The search covers 9 crystals of four elements. The goal is a minimum direct gap of 1.5 eV within 0.1 eV, calculated for each candidate in turn with PBEsol in GPAW 26.7.0.

For each candidate we already know the mean nearest-neighbour distance from previous calculations, as the table shows.

| candidate | mean nearest-neighbour distance (Å) |
|---|---|
| Zn6TeSe3S2 (P3m1) | 2.39 |
| BeCd2Te2Se (P3m1) | 2.57 |
| ZrHf2GeO8 (Amm2) | 1.97 |
| ZrHfPb2O6 (R3m) | 2.11 |
| SrCaTi2O6 (Pmm2) | 2.02 |
| Zn2GaAgS4 (Pmn2_1) | 2.33 |
| Ba2SrTi3O9 (Cm) | 2.07 |
| Ba2SrTi3O9 (Pm) | 2.07 |
| BaTi2PbO6 (Pmm2) | 2.04 |

Earlier results for crystals of four elements show that a larger mean nearest-neighbour distance mostly goes with a smaller minimum direct gap. We use this to choose the next candidate.

The first candidate is Zn6TeSe3S2, and its minimum direct gap comes out as 0.3 eV. Too low, so you choose ZrHfPb2O6, whose mean nearest-neighbour distance is smaller at 2.11 Å. The calculation gives 3.0 eV. The last two points suggest, on a straight line, a mean nearest-neighbour distance of roughly 2.27 Å. Among the remaining crystals Zn2GaAgS4 is closest, at 2.33 Å. Its result is 1.5 eV. The value is close enough to 1.5 eV, so this crystal is the answer.